Calculations with PBE in Quantum ESPRESSO are used to find the thickness of a film with (010) faces for which Cd3TeSeS (Imm2) attains an electron affinity of 4.140 eV, to within 0.030 eV. The settings considered here are restricted to 4.4, 6.6, 8.9 and 11.1 Å.

The first run, at 11.1 Å, yields 4.354 eV. Since the result at the outermost setting already exceeded the target, only settings on one side were left. The calculation was then repeated with 6.6 Å, which gave 4.149 eV. With this value, the target of 4.140 eV is met within the tolerance, so the search was ended after two runs.